Finding the biaxial strain in the (001) plane that gives SnPbO3 (I4/mcm) a chosen band gap

Our task is to find the biaxial strain in the (001) plane at which SnPbO3 (I4/mcm) has a band gap of 2.847 eV, within 0.010 eV. Calculations with HSE06, run in VASP 6.6.1, will answer it. The choice is restricted to -1.5, -0.75, 0, +0.75 and +1.5 %, since these are the only settings at which a run can be made.

We begin at 0 % and obtain 3.013 eV. This is too high, and a single run does not tell us which way to go. A second run at +0.75 % gives 2.963 eV. The result has moved towards the target without reaching it, so we go further, to +1.5 %, and find 2.851 eV. The search is finished, since this value is close enough to 2.847 eV. It took three runs.